### Which share of Co replaced by Pd brings Fe3Co4 (I4mm) to the target maximum atomic spin moment?

Here we search for the share of Co replaced by Pd at which the maximum atomic spin moment of Fe3Co4 (I4mm) equals 2.735 μB to within 0.005 μB, using PBEsol in SIESTA. Calculations are only available at the following settings: 0, 5, 12.5 and 25 %.

We start at 5 %, which gives 2.717 μB. Too low so far. Since one run gives no direction, we add a run at 0 % and get 2.705 μB.

Following a straight line through the last two runs, the target falls at about 12.5 %. So the next run is at 12.5 %, the nearest available setting, giving 2.733 μB. That is inside the tolerance for a target of 2.735 μB, so we stop after three runs.

To keep things easy to follow, all runs are collected below in the order they were done.

```
share replaced (%)	max. spin moment of an atom (μB)
5	2.717
0	2.705
12.5	2.733
```